Goal: among 8 crystals of space group I-4, find one whose band gap is 2.84 eV, allowing 0.20 eV either way. We run TPSS in VASP 6.6.1 for one candidate at a time. The structures used here come from an earlier relaxation with PBEsol. For each candidate the mean atomic mass is already available:

```
candidate   mean atomic mass (u)
BaSrNbBiO6                    62
Ga2CuAgSe4                    78
ZnGeSn2N4                     54
BAsO4                         25
SiGeO4                        27
Mg2SiSnN4                     31
Ca2TiGeN4                     32
TiSi5N8                       21
```

The choice is guided by a trend seen in earlier results for crystals of space group I-4: the ones with a higher mean atomic mass mostly have a smaller band gap.

1. Starting with BaSrNbBiO6, we get 2.31 eV.
2. To bring the value up, we choose a crystal with a lower mean atomic mass, namely ZnGeSn2N4 (54 u). The result is 0.00 eV.
3. For ZnGeSn2N4, the value went the wrong way despite the rule of thumb. Clearly the mean atomic mass does not tell the whole story, but we keep going. Since that falls short, we go for a lower mean atomic mass. TiSi5N8, with a mean atomic mass of 21 u, gives 2.84 eV.

So this crystal matches within the tolerance, and the search stops here.